Target: an ionisation energy of 6.97 eV, within 0.06 eV. Candidates: 12 films that contain oxygen. Method: r2SCAN+D3(BJ)-ATM in the unnamed code, one calculation at a time. Earlier calculations give the band gap of each candidate:

```
candidate        crystal structure    film  band gap (eV)
CaSO4(100)                    Cmcm  10.5 Å           6.45
Ca2Ge3O8(110)                 C2/m  10.3 Å           3.76
MgZn2O3(11-20)                P3m1   6.5 Å           2.28
In2O3(010)                    Pbcn   5.5 Å           1.09
TaAlO4(001)                   C2/m  18.4 Å           4.35
Sc2TaNbO8(010)                Cmmm  10.4 Å           2.48
NbVO5(010)                      Cm   5.5 Å           2.14
Bi2SeO6(110)                  Ccce   5.3 Å           3.52
KBrO3(11-20)                   R3m  14.8 Å           4.38
ThSiO4(110)               I4_1/amd   7.6 Å           4.62
RbBrO3(11-20)                  R3m   9.2 Å           4.67
Na2LiRh3O6(010)               C2/m   9.4 Å           0.18
```

Earlier results for films that contain oxygen show a trend. Those with a larger band gap mostly have a higher ionisation energy. This guides the choice.

First candidate: Na2LiRh3O6(010), giving 3.63 eV. The last result is too low. So a crystal with a larger band gap is next: CaSO4(100), with 6.45 eV. It gives 7.76 eV. From the last two results, a straight line gives a band gap of about 5.25 eV. The candidate RbBrO3(11-20), at 4.67 eV, is nearest. It gives 6.95 eV. The tolerance is met, so this is the crystal we wanted.